The strain along [11-20] under uniaxial stress at which SnS2 (P6_3mc) attains a given median optical transition energy

A search was made for the strain along [11-20] under uniaxial stress at which the median optical transition energy of SnS2 (P6_3mc) equals 5.941 eV to within 0.006 eV, using r2SCAN as implemented in VASP 6.6.1. All calculations start from geometries that had been relaxed with HSE06+D3. Calculations are available only at -2, -1, 0, +1 and +2 %, so the search is confined to these settings.

The search begins at 0 %, where the value is 5.976 eV.

To learn how the value responds, a second run at -2 % follows the first, too high, result. It gives 6.026 eV.

Drawing a straight line through the last two points suggests a setting of about +1.4 %. The calculation at +1 %, the nearest possible value, gives 5.939 eV.

This lies within the tolerance, and the search ended there.